### Adjusting pressure to reach a target maximum atomic spin moment for NbCoCu (Imma)

Which pressure gives NbCoCu (Imma) a maximum atomic spin moment of 0.00 μB, within 0.01 μB? Each run is a PBEsol calculation in the unnamed plane-wave code. Calculations can be done at 0, 3, 6 and 12 GPa only.

First run at 0 GPa: 0.22 μB. With the first run at one end of the range and its value too high, there is only one direction left to search. 6 GPa comes next and yields 0.09 μB. From a linear estimate, the target lies at about 10.2 GPa. Running the nearest setting, 12 GPa: 0.00 μB. That lies close enough to the target of 0.00 μB, and the search stops here after three runs.